This section describes a search: at which share of S replaced by Se does the volume per atom of Cd4TeS3 (Amm2) come to 31.406 Å³, within 0.100 Å³? The calculations were done with PET-OMat-S, using UPET. Only the settings 0, 33.3, 66.7 and 100 % can be computed, and the search is restricted to these values.

The search begins at 66.7 %, with a result of 30.481 Å³.

The value is below the target. With only one point we cannot tell the direction, so we try 100 % next and get 31.462 Å³.

This is within the tolerance, so the search ends here.